Among 13 crystals that contain gallium, we search for one with a Debye temperature of 308 K within 20 K. Candidates are computed one by one using PET-MAD-S 1.6+D3(BJ) in UPET. Previously calculated values of the volume per atom for all candidates are collected in the table that follows.

```
candidate    structure  volume per atom (Å³)
AlGa3In3P7         R3m                  22.3
Ga4AsP3             Pm                  20.5
GaIn2SbP2         P3m1                  26.2
Al2GaB3P6           Cm                  15.6
Ga2Cu2SeS3          C2                  19.1
GaInAsP           Pmm2                  23.8
Al2GaIn2Sb5       Imm2                  30.9
Ga2HgS4           Ama2                  22.5
Ga3In2N5            C2                  12.8
GaCuSe2          I-42d                  21.5
GaBN2            P-4m2                   8.3
Ga2InSbAs2        P3m1                  26.2
GaInAg2Te4         I-4                  31.8
```

Within crystals that contain gallium, previous results link a larger volume per atom mostly to a lower Debye temperature. The next candidate is chosen with this in mind.

Starting with GaInAg2Te4 yields 159 K.

A smaller volume per atom is needed, and GaIn2SbP2 (26.2 Å³) is calculated next, returning 267 K.

From a straight line through the two latest points, the target lies near a volume per atom of 24.1 Å³. We calculate GaInAsP, at 23.8 Å³, and obtain 307 K.

The result matches the target of 308 K, so this crystal is the one sought.